### Screening crystals of two elements for a set value of minimum direct gap

We look for a crystal among 12 crystals of two elements with a minimum direct gap of 4.26 eV, to within 0.30 eV. Each run covers one candidate, with GLLB-SC in GPAW 26.7.0. The structures used here had been relaxed with r2SCAN+rVV10. The mean atomic mass of each candidate is already known:

```
candidate  structure  mean atomic mass (u)
ZrI2          Pmn2_1                 115.0
PbO             Pbcm                 111.6
MoO3          P2_1/m                  36.0
B2Te3           R-3c                  80.9
TlF             Pbcm                 111.7
PbS             Cmcm                 119.6
PbI2       CdI2 type                 153.7
AlN         P6_3/mmc                  20.5
PbTe            Cmcm                 167.4
BN              Fmm2                  12.4
GeH            P-3m1                  36.8
BN             P-6m2                  12.4
```

Earlier results show that for crystals of two elements the mean atomic mass and the minimum direct gap mostly move in opposite directions: a higher mean atomic mass, a smaller minimum direct gap. The choice follows this rule. The first candidate is AlN, with a minimum direct gap of 4.65 eV. This is too high, so next is a crystal with a higher mean atomic mass: MoO3, with 36.0 u. It gives 4.42 eV. With the target, 4.26 eV, met, this is the crystal sought. The search ends after two runs.